## Searching among crystals that contain zinc for a given longitudinal speed of sound

Worked exercise: from a list of 14 crystals that contain zinc, identify one with a longitudinal speed of sound of 4.770 km/s, give or take 0.090 km/s. The calculations use Stillinger-Weber in LAMMPS 22 Jul 2025 and are done one by one. Earlier calculations have provided the mean nearest-neighbour distance for every candidate. These are collected in the following table.

```
candidate	structure	mean nearest-neighbour distance (Å)
Zn4Cd2Te3S3	Cm	2.474
ZnCd2HgS4	Amm2	2.440
ZnHg3Se4	P-43m	2.538
ZnCd3Te2S2	Pm	2.520
Zn3CdSeS3	R3m	2.396
ZnCdHgSe3	C222_1	2.548
Zn5Hg3S8	Pm	2.376
HgZnTe2	P6_3mc	2.678
ZnHg3Te2Se2	Cm	2.606
ZnCd3Te2Se2	Amm2	2.606
Zn5Cd2S7	R3m	2.359
ZnCd2HgSe2S2	Pm	2.491
ZnCd3Te3Se	R3m	2.622
Zn5TeSe3S	Imm2	2.457
```

Earlier results for crystals that contain zinc show that those with a larger mean nearest-neighbour distance mostly have a lower longitudinal speed of sound. We use this to guide the choice. We begin with ZnHg3Te2Se2, and its longitudinal speed of sound is found to be 3.122 km/s. Too low, so a smaller mean nearest-neighbour distance is wanted. We take Zn3CdSeS3 (2.396 Å), which yields 5.352 km/s. From a linear estimate, a mean nearest-neighbour distance of about 2.451 Å should hit the target. Of the remaining crystals, Zn5TeSe3S is closest at 2.457 Å, and its result is 4.821 km/s. The answer is Zn5TeSe3S, which gives 4.821 km/s. This took three runs.